# Setting the minimum direct gap of Si2GeO6 (C2) by means of biaxial strain in the (010) plane

The task is to find the biaxial strain in the (010) plane at which the minimum direct gap of Si2GeO6 (C2) reaches 4.744 eV, within 0.009 eV. Calculations with PBE in the unnamed plane-wave code answer this. Calculations are available only at -1.6, -0.8, 0, +0.8 and +1.6 %.

The starting point is +0.8 %. There the value is 4.695 eV.

The result is too low. A single run cannot show the direction. The next run is at −0.8 %, and it gives 4.782 eV.

By a straight line through the last two results, the target lies at about −0.10 %. Of the available settings, 0 % is nearest. It yields 4.741 eV.

The target of 4.744 eV is met at 0 %, with 4.741 eV. In total, three runs were needed.